### Which share of Ta replaced by V brings the Debye temperature of TaB2 (P6/mmm) to a set value?

We look for the share of Ta replaced by V that brings the Debye temperature of TaB2 (P6/mmm) to 852.5 K, with a tolerance of 30.0 K. Each run uses PET-OMAD-S in UPET. For this task, you pick your runs from 0, 33.3, 66.7 and 100 % and from nothing else.

The search begins at 0 %, which gives 605.7 K.

Since the first run sits at an end of the available range and falls short of the target, the search continues on the one side that is left. The next run uses 33.3 % and gives 723.0 K.

Drawing a straight line through the last two results puts the target near 70 %. The run at 66.7 %, the nearest setting, gives 850.8 K.

The value is within the tolerance, and the search ends after three runs.